We want the strain along [1-100] under uniaxial stress at which the uniaxial stress of CuAuSn2 (P-3m1) comes to -1.820 GPa, give or take 0.200 GPa. Calculations with PBEsol in VASP 6.6.1 should tell us. The choice is restricted to the settings we can actually run, which are -3, -1.5, +1.5 and +3 %.

First up is +3 %, giving 1.597 GPa.

So far the result is too high. We know that more stretching needs more tensile stress, so that points to -1.5 % as the next setting. It gives -0.775 GPa.

A linear estimate from the last two points puts the target near -3.5 %, so we run the closest setting, -3 %, and get -1.916 GPa.

That result is within the tolerance, which wraps up the search after three runs.